## Which of the crystals of four elements reaches a wanted refractive index

Among 10 crystals of four elements, I search for a refractive index of 1.764 within 0.020, using AK13 in VASP 6.6.1 for one candidate after another. I used structures that had been relaxed beforehand with PBEsol.

Earlier calculations provide the band gap for each candidate, as follows.

```
candidate,structure,band gap (eV)
Al2GaInN4,P3m1,1.9
Ba2TiPbO6,Fm-3m,1.8
Al2InBN4,P3m1,1.7
YAl2InN4,P3m1,2.3
Ba2TiSnO6,Fm-3m,3.3
Li3AlGa2O6,C2/m,5.8
ScAl2InN4,P3m1,2.4
Li3Al2GaO6,C2/m,6.6
Ba2HfTiO6,Fm-3m,3.0
Ba2ZrTiO6,Fm-3m,2.9
```

My choice was guided by earlier results for crystals of four elements. In these, a larger band gap mostly comes with a lower refractive index.

Ba2HfTiO6 comes first, and its refractive index is 2.230.

To bring the value down, I pick Li3Al2GaO6, with a larger band gap (6.6 eV), and get 1.720.

The last two results, joined by a straight line, suggest a band gap of about 6.3 eV. I take Li3AlGa2O6 (5.8 eV) as the nearest candidate left and get 1.768.

So this crystal is the one I was looking for, found after three runs.